We search 11 crystals that contain sodium for a band gap of 2.83 eV, allowing 0.10 eV. The band gap of each candidate is computed separately with PBEsol in the unnamed code.

Below is the formation energy of each candidate, as obtained in earlier calculations.

```
candidate   structure  formation energy (eV/atom)
Na9Si4       P6_3/mmc                        0.07
Na2BiSbTe4       C2/m                       -0.48
KNaTa2S6       P4/mmm                       -0.97
NaTaO3            R3c                       -2.70
NaBF4            Cmcm                       -2.98
Na4HgP2          R-3m                       -0.35
KNa2SbS4        I-42m                       -0.83
Na3Y3Se2S4        P-1                       -1.84
Na2Ag3Cl5        C2/m                       -0.99
Na7Ag2P3         C2/m                       -0.16
KNaGa2Te4        I422                       -0.61
```

Earlier results for crystals that contain sodium show that those with a higher formation energy mostly have a smaller band gap. This guides the choice of candidates.

First, Na2BiSbTe4: the result is 0.76 eV.

To raise the value, the next candidate has a lower formation energy. This is KNaTa2S6 at -0.97 eV/atom, giving 0.00 eV.

The result for KNaTa2S6 moved away from the target, against the rule of thumb, so the formation energy is not all that counts. The search continues. Since the value is below the target, we turn to Na3Y3Se2S4, with a lower formation energy of -1.84 eV/atom. It returns 1.99 eV.

Too low. The next choice is NaTaO3, whose formation energy of -2.70 eV/atom is lower, and its result is 2.80 eV.

With this, the crystal that was looked for is found.